HfSiC2 (P6_3mc): transverse strain against strain along [11-20] under uniaxial stress

Runs with PBEsol in Quantum ESPRESSO are used to find the strain along [11-20] under uniaxial stress at which HfSiC2 (P6_3mc) reaches a transverse strain of −0.39 %. A deviation of up to 0.08 % is accepted. Runs are possible only at -3, -1.5, +1.5 and +3 %.

At −1.5 %, the first run yields 0.41 %. The value so far is too high. We know that a crystal that is stretched in one direction usually shrinks across it. This points to +3 % as the next setting. It gives −0.89 %. The last two runs, joined by a straight line, hit the target near +1.3 %. The closest available setting is +1.5 %, which gives −0.43 %. This result meets the target. The search stops after three runs.